The task was to determine the biaxial strain in the (0001) plane that brings the minimum direct gap of WMoTe4 (P-3m1) to 1.06 eV within 0.01 eV. I used GLLB-SC in GPAW for this. All structures had first been relaxed with rev-vdW-DF2, and the calculations were made on those. Runs are possible only at the following settings: -1.5, 0, +0.75 and +1.5 %.

I began at +0.75 %, which gave 1.15 eV.

The result is too high, but a single run cannot indicate the direction. A second run at +1.5 % gave 1.06 eV.

As this is within the tolerance, no further runs were needed. The search took two runs in total.